To find which of 12 crystals of three elements reaches a maximum zone-centre phonon frequency without LO shift of 428.63 cm⁻¹ to within 20.00 cm⁻¹, candidates were calculated in turn using SevenNet-l3i5 as implemented in SevenNet.

Earlier calculations give the mean nearest-neighbour distance for each candidate, as shown below.

```
candidate            mean nearest-neighbour distance (Å)
TaNb4Mo5 (P4/mmm)                                  2.806
Li4CuF5 (I4/mmm)                                   2.014
CdAg2Pb (Pmm2)                                     2.996
AlB6Sb7 (R3)                                       2.328
Sc3In5N8 (P222)                                    2.133
Ta2Al3Ir (P6_3/mmc)                                2.630
Al5NiCu (Cm)                                       2.535
GaAlN2 (Pmn2_1)                                    1.915
BaCa4Si3 (P4/mmm)                                  2.990
CdSnP2 (P-4m2)                                     2.570
NiWGe (I4mm)                                       2.653
Al2CO (R3m)                                        1.927
```

In earlier results for crystals of three elements, the maximum zone-centre phonon frequency without LO shift mostly falls as the mean nearest-neighbour distance rises, and this relation guided which candidate came next.

The initial candidate, Sc3In5N8, has a calculated maximum zone-centre phonon frequency without LO shift of 592.38 cm⁻¹.

This is too high, so a crystal with a larger mean nearest-neighbour distance is taken next: Al5NiCu, with a mean nearest-neighbour distance of 2.535 Å. It gives 369.83 cm⁻¹.

According to a linear estimate, the target corresponds to a mean nearest-neighbour distance of about 2.429 Å. The candidate closest to this among those left is AlB6Sb7 (2.328 Å), with a result of 524.49 cm⁻¹.

The search ended without a match. Taken together, the results and the rule that guided the search place the sought crystal at a mean nearest-neighbour distance between 2.328 Å and 2.535 Å, yet none of the remaining candidates falls within that interval. The closest value obtained was that of Al5NiCu, at 369.83 cm⁻¹.